## Share of Ge replaced by Si as a means to set the shear modulus of Ge (diamond)

We determine, with PBEsol in VASP 6.6.1, the share of Ge replaced by Si at which Ge (diamond) attains a shear modulus of 56.35 GPa to within 0.40 GPa. Calculations are available only at 0, 37.5, 50, 87.5 and 100 %.

The run at 0 % returns 48.16 GPa.

The first run, at an extreme setting, gave a value too low, so only settings on one side remain. 37.5 % is next and gives 55.19 GPa.

Continuing beyond the last setting to 50 % gives 57.41 GPa.

Settings 37.5 % and 50 % are neighbours whose results enclose the target of 56.35 GPa. Neither is within tolerance, so no setting qualifies. The closest result, 57.41 GPa, comes from 50 %. A linear estimate places the target at about 44 %.